Finding the pressure that gives RbYS2 (R-3m) a chosen basal-plane lattice thermal conductivity at 300 K

For RbYS2 (R-3m), the basal-plane lattice thermal conductivity at 300 K should reach 4.71 W/(m K), within 0.06 W/(m K). The pressure needed is found with PBEsol in VASP 6.6.1. Calculations are available only at 0, 0.5, 1 and 2 GPa.

The first run, at 0.5 GPa, gives 5.04 W/(m K). Too high, but a single run gives no direction. A second run at 0 GPa gives 4.73 W/(m K). This is within the tolerance, so the search ends after two runs.